Determination of the thickness of a film with (11-20) faces that yields a target density of states near the Fermi level in TaW2C3 (P-6m2)

The target is a density of states near the Fermi level of 0.479 states/eV per atom for TaW2C3 (P-6m2), within 0.009 states/eV per atom. The corresponding thickness of a film with (11-20) faces is located by a sequence of r2SCAN calculations in VASP. Prior to these calculations, all structures were relaxed with PBEsol. The available runs are restricted to 4.4, 5.9, 7.3 and 8.8 Å, and no intermediate settings can be computed.

The first run, at 7.3 Å, gives 0.514 states/eV per atom.
The value exceeds the target. Since one run does not indicate the direction of change, a second calculation is made at 4.4 Å. It gives 0.648 states/eV per atom.
The value moved away from the target. Reversing direction, the run at 8.8 Å gives 0.473 states/eV per atom.
With this result inside the tolerance, the search ends.